Calculations with MACE-MPA-0 in MACE 0.3.16, done for one candidate at a time, are used to find which of 10 crystals of space group P3m1 has a Debye temperature of 511.3 K, within 10.0 K.

For each candidate, the table gives the known mean atomic mass.

```
candidate    mean atomic mass (u)
Ni6Pt2Si3Ge                    75
MgHg3S3O                       92
NbCrN2                         43
FeMoBiP                        98
Al2SbAs                        63
Al6AsP2N3                      28
FeNi2Ir3Si3                    93
In6AsP2N3                      72
Mg2Zn2SeS3                     44
AlGa2N3                        35
```

For crystals of space group P3m1, earlier results point to a trend: a higher mean atomic mass mostly comes with a lower Debye temperature. The choice of candidates follows it.

A first calculation, for FeNi2Ir3Si3, yields a Debye temperature of 262.9 K. Since the result is too low, the next candidate has a lower mean atomic mass. Mg2Zn2SeS3, with 44 u, gives 320.3 K. The next candidate, Al6AsP2N3, has a lower mean atomic mass (28 u), as the last result was too low. It gives 508.4 K. This is the crystal that was looked for, and the search ends here.